Tuning the lattice parameter c of Ca5Se4O (I4/mmm) by varying the pressure

The aim was a lattice parameter c of 28.084 Å for Ca5Se4O (I4/mmm), within 0.050 Å, by varying the pressure. Calculations used optB88-vdW in SIESTA 5.4.2. Only 0, 2, 4 and 8 GPa are available as settings for the runs.

The first run, at 0 GPa, gives 28.400 Å.

The current result is too high. Because pressure usually shortens the lattice parameters, the search moved to 2 GPa, which gave 28.101 Å.

This lies within the tolerance, which ends the search after two runs.